Crystals that contain lithium screened for mean nearest-neighbour distance

The question is which of 12 crystals that contain lithium has a mean nearest-neighbour distance of 3.00 Å, within 0.04 Å. I calculated the mean nearest-neighbour distance for one candidate at a time, with r2SCAN in VASP 6.6.1. This table lists the known mean atomic mass of every candidate.

| candidate | structure | mean atomic mass (u) |
|---|---|---|
| LiCu2F6 | P321 | 27.56 |
| LiInAuSn | F-43m | 109.36 |
| LiIrS2 | P-3m1 | 65.82 |
| LiAg2Sn | P4_2/mmc | 85.35 |
| Li2ZnSnS4 | Pc | 40.78 |
| LiPN2 | I-42d | 16.48 |
| LiAu2F4 | spinel | 68.12 |
| Li2MoO4 | spinel | 24.83 |
| LiTiO2 | R3m | 21.70 |
| LiLaTi2O6 | P4/mmm | 33.76 |
| LiYS2 | R-3m | 39.99 |
| LiMnO2 | Pmmn | 23.47 |

Earlier results for crystals that contain lithium show that those with a higher mean atomic mass mostly have a larger mean nearest-neighbour distance. I used that to choose among the candidates. I started with LiAg2Sn, which gives 2.79 Å. The result is below the target. I moved to a crystal with a higher mean atomic mass, LiInAuSn with 109.36 u. It comes out at 2.98 Å. So this is the crystal that meets 3.00 Å.